Sr2AlSbO6 (Fm-3m): locating a target mean nearest-neighbour distance as a function of pressure

The pressure at which the mean nearest-neighbour distance of Sr2AlSbO6 (Fm-3m) reaches 2.049 Å, within 0.004 Å, is determined from PBE+D4 calculations performed with VASP. Runs could be performed at 0, 5, 10, 15 and 20 GPa only.

The search is started at 0 GPa, where 2.094 Å is obtained.

Because pressure usually brings the atoms closer together and the current value was too high, 10 GPa was chosen for the next run, giving 2.052 Å. With this value, the target of 2.049 Å is reached within the tolerance after two runs, and the search was stopped.